The aim is to find the biaxial strain in the (10-10) plane at which the minimum direct gap of GaInCu2O4 (P-3m1) reaches 1.425 eV, to within 0.020 eV. This is determined from calculations with PBEsol+U+D3 in SIESTA. Structural relaxation was carried out separately, with PBE, before these values were calculated. Results can only be obtained for -2, -1, 0, +1 and +2 %.

A first run at 0 % yields 1.301 eV. The value is below the target. One run alone does not indicate the direction, so a second is made at +2 %, giving 1.115 eV. The last two runs, joined by a straight line, reach the target at approximately -1.3 %. The next run is therefore at -1 %, which gives 1.369 eV. On a linear estimate from the two latest runs, the target lies near -1.7 %. The nearest setting is -2 %, giving 1.437 eV. This meets the target within the tolerance, so the search is complete after four runs.